Among 8 crystals that contain aluminium, which one has an effective electron mass of 0.40 mₑ (within 0.02 mₑ)? We compute candidates singly with PBE in GPAW. The structures come from a prior relaxation with PBEsol. Earlier calculations give the minimum direct gap of each candidate, as the following table lists.

```
candidate,structure,minimum direct gap (eV)
AlGaIn2O6,Imm2,2.2
Sc2AlGaO6,R3,4.8
Al2In3SbAs4,Cm,0.3
LaYAl2O6,R32,4.6
Y3AlGa2N6,Cm,2.0
Al3SbAs2,Imm2,1.1
Sc2AlGaO6,P-6m2,3.4
Al6SbAs2P3,C2,1.2
```

To choose candidates, we use a trend from earlier results: among crystals that contain aluminium, a larger minimum direct gap mostly comes with a larger effective electron mass. A first calculation for Sc2AlGaO6 (R3) yields 0.76 mₑ. The result exceeds the target. Next comes Sc2AlGaO6 (P-6m2), whose minimum direct gap is smaller at 3.4 eV, and it yields 0.56 mₑ. A straight line through the last two results places the target at a minimum direct gap of about 2.3 eV. Among the remaining candidates, AlGaIn2O6 comes nearest, with 2.2 eV, and gives 0.40 mₑ. With this the target 0.40 mₑ is reached, and this crystal is our answer. The search uses three runs.